The target is a change in volume per atom of -8.55 % for ZnCdF4 (Cmmm), within 0.30 %, and the variable to adjust is the pressure. Each run was a calculation with PBEsol+D3 in SIESTA 5.4.2. Only a fixed set of settings was available for the calculations, namely 3, 6, 9 and 12 GPa, so the answer has to be one of these.

The search began with a run at 9 GPa, giving -6.98 %. The value is above the target, but with only one result the direction is unclear, so I tried 3 GPa next, which gives -2.68 %. A linear estimate based on the last two runs gives about 11.2 GPa. The nearest available setting is 12 GPa, and there the result is -8.70 %. This is close enough to -8.55 % to meet the tolerance, and so the search ended.